At which biaxial strain in the (010) plane does the density of Zr2HfNiSi4 (Pm) reach 6.90 g/cm³, within 0.01 g/cm³? Calculations with PBEsol in VASP answer this. The calculations are limited to -2.25, -1.5, -0.75 and 0 %.

Starting at 0 %, we obtain 6.84 g/cm³. With the value too low and given that stretching a crystal usually lowers its density, the search continues at -1.5 %: 6.96 g/cm³. A straight line through the last two runs reaches the target near -0.75 %. The nearest available setting, -0.75 %, gives 6.90 g/cm³. This lies close enough to the target of 6.90 g/cm³, and the search is complete after three runs.